For AlGa3O6 (Cm), we search for the share of Ga replaced by In that gives a density of 5.809 g/cm³ within 0.040 g/cm³. The calculations use PBEsol in VASP. Calculations are possible at 0, 33.3, 66.7 and 100 % and at no intermediate or further settings.

Our first run uses 0 % and returns 5.333 g/cm³.

A first result below the target at the outermost setting leaves only one direction open. The search therefore turns to 66.7 % and finds 5.789 g/cm³. With this value inside the tolerance, no further run is needed.